For NiBi (NiAs type), we seek the strain along [0001] under uniaxial stress giving a uniaxial stress of 1.78 GPa, with a tolerance of 0.20 GPa, from LDA calculations carried out in CP2K. Calculations are available only at -2, -1, +1 and +2 %.

We begin at -1 %, which gives -1.15 GPa. The value so far is too low. Since more stretching needs more tensile stress, the next run used +1 %, which gave 1.00 GPa. From the last two runs, a linear estimate puts the target at about +1.7 %. The closest available setting is +2 %, which gives 1.89 GPa. This value falls within the tolerance, and no further runs are needed.